# Ionisation energy of films with (11-20) faces that contain antimony: search for a target value

Among 10 films with (11-20) faces that contain antimony, one with an ionisation energy of 4.96 eV, within 0.02 eV, was sought. Each candidate was calculated in turn with LDA in GPAW. Earlier calculations had already given the mean nearest-neighbour distance of every candidate. These values are listed below.

\begin{tabular}{lrrr}
\hline
candidate & crystal structure & film & mean nearest-neighbour distance (Å) \\
\hline
B2SbAs(11-20) & R3m & 3.5 Å & 2.0110 \\
AlGaSbAs(11-20) & P3m1 & 6.2 Å & 2.4680 \\
Al2InSb3(11-20) & P3m1 & 4.4 Å & 2.6228 \\
Al2SbAs(11-20) & R3m & 14.6 Å & 2.4824 \\
GaInSb2(11-20) & P3m1 & 8.8 Å & 2.6479 \\
GaInSbAs(11-20) & R3m & 6.4 Å & 2.5457 \\
In2SbAs(11-20) & R3m & 4.4 Å & 2.6130 \\
GaBSbAs(11-20) & R3m & 3.8 Å & 2.1364 \\
AlInSbN(11-20) & R3m & 3.8 Å & 2.0547 \\
AlIn2Sb3(11-20) & P3m1 & 9.0 Å & 2.7026 \\
\hline
\end{tabular}

The choice was guided by earlier results for films with (11-20) faces that contain antimony, in which a larger mean nearest-neighbour distance mostly went with a lower ionisation energy.

The search began with AlInSbN(11-20), which gave 5.46 eV.

Too high, so the search moved to a larger mean nearest-neighbour distance, choosing AlIn2Sb3(11-20) at 2.7026 Å. It gave 4.87 eV.

Drawing a straight line through the last two results gave a mean nearest-neighbour distance of about 2.6038 Å. In2SbAs(11-20), at 2.6130 Å, was closest among those left and gave 5.11 eV.

A linear estimate from the last two results pointed to a mean nearest-neighbour distance of about 2.6690 Å. The nearest remaining candidate was GaInSb2(11-20) (2.6479 Å), which gave 4.97 eV.

Its result matched 4.96 eV within the tolerance, which made it the crystal looked for.